A target volume per atom among crystals that contain indium

Using r2SCAN+D4 in VASP, candidates from 9 crystals that contain indium are calculated one after the other until one has a volume per atom within 0.8 Å³ of 28.2 Å³. Below, each candidate with its mean atomic mass, which is known beforehand.

| candidate | mean atomic mass (u) |
|---|---|
| InAs (wurtzite) | 94.87 |
| LiInSe2 (R-3m) | 69.93 |
| InP2BrO4 (P4/mmm) | 40.08 |
| Al4GaInAs6 (C222) | 61.83 |
| InAgO2 (R-3m) | 63.67 |
| AgInTe2 (P-4m2) | 119.47 |
| AgInTe2 (I-42d) | 119.47 |
| Al5InAs5P (Cm) | 54.61 |
| GaIn3Se4 (P3m1) | 91.26 |

Guiding the choice: in earlier results for crystals that contain indium, those with a higher mean atomic mass mostly had a larger volume per atom.

1. Starting with AgInTe2 (I-42d), the result is 33.6 Å³.
2. The result lies above the target, so the search moves to a lower mean atomic mass. InAs, at 94.87 u, gives 28.2 Å³.

Close enough to 28.2 Å³. This crystal is the one, found after two runs.